To find a maximum zone-centre phonon frequency without LO shift of 261.07 cm⁻¹, within 10.00 cm⁻¹, among 12 crystals with the Heusler structure, I ran PET-OMAD-S calculations in UPET for one candidate after another. The table below gives the volume per atom of the candidates, taken from earlier calculations.

```
candidate,volume per atom (Å³)
Zn2AgAu,15.2
ZnPd2Bi,17.2
LiGa2Pd,14.1
NbAlCu2,13.8
Li2InAg,16.3
LiIn2Pd,17.3
YCu2Sn,17.5
LiTa2Mo,15.7
LuTlCu2,17.3
AlGaCo2,11.3
LiAl2Pd,13.8
LuInPd2,18.1
```

The choice of the next candidate is guided by earlier results for crystals with the Heusler structure, in which a larger volume per atom mostly coincided with a lower maximum zone-centre phonon frequency without LO shift. The calculation for Zn2AgAu, the first candidate, gives 155.68 cm⁻¹. Since the result is below the target, I chose a crystal with a smaller volume per atom, namely NbAlCu2 (13.8 Å³), which gave 258.34 cm⁻¹. This is the crystal in question, and the search ends after two runs.